This entry searches 13 films that contain tungsten for one with a net spin moment per atom of 0.598 μB, within 0.020 μB. Candidates are calculated one by one with PBEsol in GPAW. Known density of states near the Fermi level, taken from earlier calculations, per candidate:

```json
[
  {"candidate": "V2W5Si5Ge3(100)", "crystal structure": "–", "film": "8 Å, V at the surface", "DOS within 0.2 eV of the Fermi level (states/eV per atom)": 0.692},
  {"candidate": "VWMo3C5(010)", "crystal structure": "–", "film": "14 Å, V at the surface", "DOS within 0.2 eV of the Fermi level (states/eV per atom)": 0.354},
  {"candidate": "Cr3W2B10(11-20)", "crystal structure": "–", "film": "7 Å, W at the surface", "DOS within 0.2 eV of the Fermi level (states/eV per atom)": 0.679},
  {"candidate": "Fe3W(111)", "crystal structure": "Cu3Au type", "film": "6.2 Å", "DOS within 0.2 eV of the Fermi level (states/eV per atom)": 1.285},
  {"candidate": "Co3W(0001)", "crystal structure": "P6_3/mmc", "film": "4.0 Å", "DOS within 0.2 eV of the Fermi level (states/eV per atom)": 1.134},
  {"candidate": "MnW(010)", "crystal structure": "Cmm2", "film": "6.4 Å", "DOS within 0.2 eV of the Fermi level (states/eV per atom)": 1.217},
  {"candidate": "CoWSi(110)", "crystal structure": "–", "film": "8 Å, W at the surface", "DOS within 0.2 eV of the Fermi level (states/eV per atom)": 0.914},
  {"candidate": "FeCo2WP2(100)", "crystal structure": "Pmn2_1", "film": "5.4 Å", "DOS within 0.2 eV of the Fermi level (states/eV per atom)": 0.945},
  {"candidate": "Co3W2Si4(111)", "crystal structure": "–", "film": "9 Å, W at the surface", "DOS within 0.2 eV of the Fermi level (states/eV per atom)": 0.448},
  {"candidate": "Zr3VW2C6(11-20)", "crystal structure": "–", "film": "9 Å, V at the surface", "DOS within 0.2 eV of the Fermi level (states/eV per atom)": 0.370},
  {"candidate": "FeW3(110)", "crystal structure": "Fm-3m", "film": "6.5 Å", "DOS within 0.2 eV of the Fermi level (states/eV per atom)": 0.991},
  {"candidate": "Mn2AlW(110)", "crystal structure": "Heusler", "film": "6.2 Å", "DOS within 0.2 eV of the Fermi level (states/eV per atom)": 0.856},
  {"candidate": "VWSi4(0001)", "crystal structure": "–", "film": "9 Å, V at the surface", "DOS within 0.2 eV of the Fermi level (states/eV per atom)": 0.610}
]
```

Trend for films that contain tungsten: higher density of states near the Fermi level, mostly larger net spin moment per atom. Used to guide the search. The first candidate is Zr3VW2C6(11-20). Its net spin moment per atom is 0.070 μB. This is too low. The next candidate is FeW3(110), whose density of states near the Fermi level is higher, at 0.991 states/eV per atom. It gives 0.379 μB. That is too low. So the next candidate has a higher density of states near the Fermi level: Fe3W(111), with 1.285 states/eV per atom. It gives 0.790 μB. By a straight line through the two latest results, the target lies near a density of states near the Fermi level of 1.148 states/eV per atom. Co3W(0001) is closest among the rest, at 1.134 states/eV per atom, and gives 0.476 μB. A straight line through the last two results puts the target at a density of states near the Fermi level of about 1.193 states/eV per atom. Of the candidates left, MnW(010) comes nearest, with 1.217 states/eV per atom. It gives 0.591 μB. This is the crystal searched for. The search ends.